For Rh (fcc), which pressure brings the linear thermal expansion coefficient at 300 K to 6.61 ×10⁻⁶/K, within 0.10 ×10⁻⁶/K? We calculate it with PBEsol, using Quantum ESPRESSO. The settings we can actually compute are 0, 5, 10, 15 and 20 GPa, and no others.

Run one, at 10 GPa: 6.34 ×10⁻⁶/K.

That is too low. One run does not tell us which way to go, so we try 20 GPa next and get 5.44 ×10⁻⁶/K.

A straight line through the last two runs reaches the target at about 7.0 GPa. The nearest available setting is 5 GPa, and it gives 6.93 ×10⁻⁶/K.

So the search ends without a match. 5 GPa and 10 GPa are adjacent settings that bracket 6.61 ×10⁻⁶/K, but neither is close enough. Of the two, 10 GPa is closer, giving 6.34 ×10⁻⁶/K. A linear estimate puts the crossing at about 7.7 GPa.

Here are all of those runs together, in the order we ran them.

| pressure (GPa) | linear thermal expansion at 300 K (×10⁻⁶/K) |
|---|---|
| 10 | 6.34 |
| 20 | 5.44 |
| 5 | 6.93 |